**Screening of crystals of four elements for a target formation energy**

From a set of 12 crystals of four elements, a crystal with a formation energy of −1.47 eV/atom, within 0.10 eV/atom, is to be found by successive HSE06 calculations with the unnamed plane-wave code.

Values of the mean nearest-neighbour distance from earlier calculations are given below for all candidates.

```
candidate     structure  mean nearest-neighbour distance (Å)
Mg4ZnNi3O8        P-6m2                               2.0112
GaNi4Sn2Sb       I4/mmm                               2.4918
Mg2Cd3Te3Se2         Cm                               2.6868
Ba2AlRuO6         Fm-3m                               2.1292
La2MnNiO6           R-3                               2.0088
NiCuPdSn           Pmmm                               2.6616
Ba2Al3GaO8           P3                               1.9123
LiAl2AgTe4          I-4                               2.6661
MnCoPtGe          F-43m                               2.6286
Ga3InBBi5           R3m                               2.6575
Mg2ZnSe2S        Cmc2_1                               2.4299
Ti2W2SiGe          P4mm                               2.5645
```

Among crystals of four elements, a higher formation energy has mostly been found together with a larger mean nearest-neighbour distance in earlier work. The selection is guided accordingly.

Calculation of the first candidate, Ba2Al3GaO8, gives −2.95 eV/atom. As the result is too low, Mg2ZnSe2S is calculated next, its mean nearest-neighbour distance of 2.4299 Å being larger. It yields −1.27 eV/atom. As the result is too high, Ba2AlRuO6 is calculated next, its mean nearest-neighbour distance of 2.1292 Å being smaller. It yields −2.33 eV/atom. The search was concluded without a match. Based on the results obtained and the selection rule applied, the sought crystal is expected to have a mean nearest-neighbour distance between 2.1292 Å and 2.4299 Å, but no untried candidate falls within this interval. The closest result, −1.27 eV/atom, was obtained for Mg2ZnSe2S.